The aim is to find, among 15 crystals of four elements, one whose maximum zone-centre phonon frequency without LO shift is 603.5 cm⁻¹ to within 30.0 cm⁻¹. Each candidate is calculated in turn with PET-OMAD-S, using UPET 0.3.1. Earlier calculations give the bulk modulus of each candidate, listed below.

| candidate | structure | bulk modulus (GPa) |
|---|---|---|
| Al2GaInSb4 | Pm | 49 |
| W2MoSi4Ge2 | Cm | 200 |
| Al2InSbAs2 | Imm2 | 56 |
| ZnGeSeC | R3m | 102 |
| BaHf2W2S6 | P4/mmm | 100 |
| Cs2AgSbI6 | P4/mmm | 19 |
| Ti2PtMoSi4 | Pm | 164 |
| TiNb4AlC2 | P-6m2 | 158 |
| SbAs3Te5Se | Cm | 39 |
| AlBAsN | R3m | 147 |
| Ge4SnTe2Se3 | R3m | 41 |
| LiAlW2O8 | P2 | 142 |
| AlIn2As2P | P3m1 | 61 |
| ZrHfAl4C5 | R3m | 186 |
| Li2NbSbO6 | R-3 | 140 |

Earlier results for crystals of four elements show that those with a higher bulk modulus mostly have a higher maximum zone-centre phonon frequency without LO shift, which helps choose where to look next.

First up is LiAlW2O8, with a maximum zone-centre phonon frequency without LO shift of 920.1 cm⁻¹.

The value lies above the target, and Al2GaInSb4, whose bulk modulus of 49 GPa is lower, is tried next. The result is 315.3 cm⁻¹.

The linear estimate from the last two results is a bulk modulus of about 93 GPa. We take BaHf2W2S6, at 100 GPa the nearest one left, and get 394.9 cm⁻¹.

Below the target. Li2NbSbO6 has a higher bulk modulus, 140 GPa, and gives 816.9 cm⁻¹.

Drawing a straight line through the last two points, the target should sit at a bulk modulus near 120 GPa. The closest remaining candidate is ZnGeSeC at 102 GPa, which gives 564.9 cm⁻¹.

The search stops here without a match. Going by the results so far and the rule that guided the search, the crystal we are after should have a bulk modulus between 102 GPa and 140 GPa, but none of the candidates not yet tried falls in that range. The closest result came from ZnGeSeC, at 564.9 cm⁻¹. This took five runs in total.